The question is at which thickness of a film with (11-20) faces the minimum direct gap of MgZnSeS (P3m1) reaches 3.55 eV, within 0.02 eV. Calculations with r2SCAN in VASP answer it. Runs are possible only at the following settings: 4, 6, 8 and 10 Å.

The first setting is 8 Å. It yields 3.18 eV.
This is below the target. A second point is needed to see the trend. It is taken at 6 Å and gives 3.22 eV.
The last change helped but fell short. The next setting, 4 Å, lies further in the same direction. It gives 3.54 eV.
This lies within the tolerance. The search ends after three runs.

Every run described above appears in the next table. The order matches the order of the calculations.

```
thickness (Å)  minimum direct gap (eV)
8                                 3.18
6                                 3.22
4                                 3.54
```